### Finding the share of F replaced by Br at which NaF (rock salt) reaches the wanted shear modulus

The task is to find the share of F replaced by Br giving NaF (rock salt) a shear modulus of 30.2 GPa, to within 1.0 GPa. Runs are done with PBE in VASP 6.6.1. Only the settings 0, 25, 50, 75 and 100 % are available for runs.

The first run, at 25 %, gives 19.2 GPa. Too low. One point gives no direction, so the second run is at 0 %, giving 30.2 GPa. The result meets the target of 30.2 GPa within tolerance, and the search is complete.